Search for a target cohesive energy among crystals of two elements

Which of 12 crystals of two elements has a cohesive energy of 5.1 eV/atom, within 0.2 eV/atom? To answer this, the cohesive energy is computed with PBEsol, using VASP, for one candidate at a time. Before these calculations, the structures had been relaxed with r2SCAN+rVV10.

Each candidate's mean atomic mass is known beforehand and appears in the following table.

| candidate | mean atomic mass (u) |
|---|---|
| MgS (Cmcm) | 28.2 |
| BN (P-6m2) | 12.4 |
| SrO (P4/nmm) | 51.8 |
| BN (wurtzite) | 12.4 |
| BN (zinc blende) | 12.4 |
| CO2 (rutile) | 14.7 |
| CdS (Cmcm) | 72.2 |
| BeC2 (rutile) | 11.0 |
| CS2 (rutile) | 25.4 |
| BP (P6_3/mmc) | 20.9 |
| BN (Fmm2) | 12.4 |
| ZnS (Cmcm) | 48.7 |

Earlier results for crystals of two elements indicate that the mean atomic mass and the cohesive energy mostly move in opposite directions. Candidates with a higher mean atomic mass are therefore expected to have a lower cohesive energy. The first candidate is BN (wurtzite), whose cohesive energy comes out as 7.4 eV/atom. Since the result is above the target, a crystal with a higher mean atomic mass is chosen next. This is ZnS, whose mean atomic mass is 48.7 u, and its result is 2.9 eV/atom. A straight line fitted to the previous two results reaches the target at a mean atomic mass of about 31.0 u. Of those not yet calculated, MgS (28.2 u) comes nearest and yields 3.9 eV/atom. The value falls short of the target. The next choice is CO2, which has a lower mean atomic mass of 14.7 u, and the calculation gives 6.3 eV/atom. Drawing a straight line through the two most recent results points to a mean atomic mass near 21.5 u. Among the crystals left, BP, at 20.9 u, is nearest, and its result is 5.2 eV/atom. This is close enough to the target of 5.1 eV/atom, and the search among the crystals ends here.